Problem: which of 11 crystals that contain oxygen has a density of 5.139 g/cm³, within 0.060 g/cm³? The density is calculated with rigid-ion Morse in LAMMPS, one candidate at a time.

For each candidate, the mean atomic mass is already available:

```
candidate     structure  mean atomic mass (u)
MgZn4O5             R3m                 36.58
ZrTiO4          P-42_1m                 33.85
ZrSiO4         I4_1/amd                 30.55
Ba2MnO3            C2/c                 62.93
CaTiO3             Pnma                 27.19
Si3SnO8            Immm                 27.58
Ba2ZrTiO6          P4mm                 50.97
BaSr3Zr2O8         Amm2                 50.76
MgZnSi2O6            R3                 24.18
BaSr2Zr2SnO9       Cmmm                 50.51
MgNiO2            P-3m1                 28.75
```

The choice is guided by earlier results for crystals that contain oxygen: in these, a higher mean atomic mass mostly comes with a higher density.

1. The first candidate is BaSr3Zr2O8. Its density comes out at 5.218 g/cm³.
2. Since the value exceeds the target, we move to a lower mean atomic mass and take MgZn4O5, whose mean atomic mass is 36.58 u. The result is 5.173 g/cm³.

The result is within the tolerance, so this is the crystal that was looked for.